Among 9 crystals that contain scandium, which one has a bulk modulus close to 24 GPa? We accept anything within 5 GPa. Each run is a MACE-MPA-0 calculation in MACE.

From earlier calculations, we already know the volume per atom of each candidate. Here they are.

```
candidate       structure  volume per atom (Å³)
ScRe6Ge6           P6/mmm                 15.99
Lu4ScAl2GaO12          R3                 11.67
Li2YScS4             C2/m                 19.27
ScTaGa2Pt2         Pmc2_1                 16.62
YSc2InN4           P4/mmm                 12.80
KScHf2O6             Amm2                 14.07
Sc2AlGaS6              R3                 19.67
CsScWMoO8            P3m1                 21.68
ScGa2In3Cu6O12      P-31m                 13.18
```

Earlier results for crystals that contain scandium show a trend. Those with a larger volume per atom mostly have a lower bulk modulus. We use this to guide the choice.

We start with ScRe6Ge6. The result is 210 GPa. The value is above the target. Next comes a crystal with a larger volume per atom: CsScWMoO8, at 21.68 Å³. Its result is 22 GPa. That result falls inside the tolerance. The search ends here with this crystal, after two runs.